## Minimum direct gap as the selection criterion among crystals of three elements

Among 11 crystals of three elements, one with a minimum direct gap of 0.97 eV, within 0.08 eV, was sought. Candidates were calculated one after another with LDA in SIESTA.

The candidates and their known mean atomic masses are listed below.

| candidate | mean atomic mass (u) |
|---|---|
| LiAlS2 (P3m1) | 24.51 |
| GaB2N3 (P3m1) | 22.23 |
| LiZnF3 (Pnma) | 25.86 |
| SiPbC2 (R3m) | 64.83 |
| InSbSe3 (R3m) | 94.70 |
| Sc2Te2Se (R3m) | 84.82 |
| TiSnS4 (P3m1) | 49.14 |
| CdZnS2 (R3m) | 60.48 |
| Mo2Se3S (C2/m) | 76.81 |
| CaZn3O4 (Amm2) | 37.53 |
| GaAlSb2 (R3m) | 85.06 |

For crystals of three elements, earlier results indicated that the minimum direct gap was mostly smaller when the mean atomic mass was higher. Candidates were picked on that basis. First, LiAlS2 was calculated. Its minimum direct gap came out as 1.54 eV. The result lay above the target. The next candidate, CaZn3O4, had a higher mean atomic mass (37.53 u) and gave 1.38 eV. Linear estimate of the mean atomic mass at the target: about 70.89 u. Nearest remaining candidate: Mo2Se3S (76.81 u). Result: 1.27 eV. Above target, so the search moved to a higher mean atomic mass: Sc2Te2Se (84.82 u) gave 0.97 eV. It matched 0.97 eV within the tolerance, which identified it as the crystal looked for. The search took four runs.